Screening crystals that contain gallium for formation energy

This entry seeks, among 10 crystals that contain gallium, one with a formation energy of -0.51 eV/atom, within 0.07 eV/atom. The formation energy is calculated for one candidate at a time with MACE-MPA-0 in MACE. Each candidate's volume per atom, taken from earlier calculations, is shown in the following table.

| candidate | structure | volume per atom (Å³) |
|---|---|---|
| NaGaSiGeO6 | C2 | 11.47 |
| GaAl3N4 | Cm | 10.94 |
| Li3AlGa2O6 | P31m | 10.90 |
| YSc2GaN4 | P4/mmm | 12.17 |
| Y2ScGaN4 | Cm | 13.07 |
| YSc3Ga3In2As9 | P31m | 21.37 |
| Ga4Sb3P | Cm | 27.33 |
| Li2GaBiO4 | P-3m1 | 14.16 |
| ScGaN2 | P4/mmm | 10.82 |
| Al4Ga3P7 | R3m | 20.81 |

Among crystals that contain gallium, a larger volume per atom has mostly gone with a higher formation energy in earlier results, and the search uses this to choose.

For Li3AlGa2O6, the first candidate, the calculation gives -2.20 eV/atom. The value is below the target. A candidate with a larger volume per atom, Ga4Sb3P at 27.33 Å³, gives -0.19 eV/atom. Since the result exceeds the target, YSc3Ga3In2As9 follows, its volume per atom being smaller at 21.37 Å³. The result is -0.53 eV/atom. That value meets the target of -0.51 eV/atom, so this crystal is the one looked for.